Task: among 12 films with (11-20) faces that contain chlorine, find one with a minimum direct gap of 3.027 eV, within 0.100 eV. The minimum direct gap is calculated one candidate at a time with PBE in VASP. Candidates and their mean nearest-neighbour distance, from earlier calculations:

```
candidate         crystal structure                    film  mean nearest-neighbour distance (Å)
KNaCl2(11-20)                  R-3m                   6.4 Å                               2.8627
Na3Ag2Cl5(11-20)               R-3m                   4.0 Å                               2.6151
K5BrCl4(11-20)                 R-3m                   9.1 Å                               3.0980
RbLaCl4(11-20)                 R-3m                   5.1 Å                               2.8466
CsMgCl3(11-20)                    –  7 Å, Cl at the surface                               2.6926
Cd2AsCl(11-20)                 P3m1                   4.5 Å                               2.5632
Sr2IBrCl2(11-20)                R3m                   9.6 Å                               2.9524
AlCuNCl(11-20)                 P3m1                   8.1 Å                               1.9833
CsMgICl2(11-20)                   –   7 Å, I at the surface                               2.7843
CuAgCl2(11-20)                 P3m1                   7.9 Å                               2.3340
Ca2NCl(11-20)                 P-3m1                   5.4 Å                               2.3864
K4NaCl5(11-20)                 R-3m                   8.8 Å                               2.9759
```

Among films with (11-20) faces that contain chlorine, those with a larger mean nearest-neighbour distance mostly have a larger minimum direct gap, according to earlier results. The choice follows that.

CsMgICl2(11-20) comes first, with a minimum direct gap of 3.444 eV.

The last result is above the target, so the search moves to a smaller mean nearest-neighbour distance. CsMgCl3(11-20), with 2.6926 Å, gives 4.744 eV.

The rule of thumb fails for CsMgCl3(11-20), whose result drifted from the target. More than mean nearest-neighbour distance is at work. To bring the value down, the next candidate has a smaller mean nearest-neighbour distance: CuAgCl2(11-20) (2.3340 Å). It returns 1.346 eV.

Linear estimate from the last two results: a mean nearest-neighbour distance near 2.5114 Å. Of the remaining candidates, Cd2AsCl(11-20), at 2.5632 Å, comes nearest. Result: 2.026 eV.

The last result is below the target, so the search moves to a larger mean nearest-neighbour distance. Na3Ag2Cl5(11-20), with 2.6151 Å, gives 3.043 eV.

The search ends here, after five runs. This crystal is the one sought.